Among 11 crystals of space group R-3m, one with a maximum zone-centre phonon frequency without LO shift of 344 cm⁻¹ ± 20 cm⁻¹ is to be found. MACE-MPA-0 calculations in MACE are made for one candidate at a time. The candidates are listed with their known mean atomic mass.

<table>
<tr><th>candidate</th><th>mean atomic mass (u)</th></tr>
<tr><td>Ti2Co3Ag</td><td>63</td></tr>
<tr><td>Zn4SnSe5</td><td>78</td></tr>
<tr><td>ZnNiSe2</td><td>71</td></tr>
<tr><td>AlInBi2</td><td>140</td></tr>
<tr><td>Sc3Zn2GaO8</td><td>33</td></tr>
<tr><td>CoRuSi4</td><td>45</td></tr>
<tr><td>Ca2Ga2HgO6</td><td>47</td></tr>
<tr><td>Zn12WMo</td><td>76</td></tr>
<tr><td>BaMgSe2</td><td>80</td></tr>
<tr><td>ZrTi4N5</td><td>35</td></tr>
<tr><td>ZrHfO4</td><td>56</td></tr>
</table>

The candidates were chosen with the help of a trend seen in earlier results for crystals of space group R-3m: where the mean atomic mass is higher, the maximum zone-centre phonon frequency without LO shift is mostly lower. The first candidate is Zn12WMo, for which 264 cm⁻¹ is obtained. Since the value is too low, a lower mean atomic mass is looked for. Ti2Co3Ag (63 u) is chosen and gives 336 cm⁻¹. This crystal matches the target of 344 cm⁻¹ within the tolerance and is taken as the result of the search.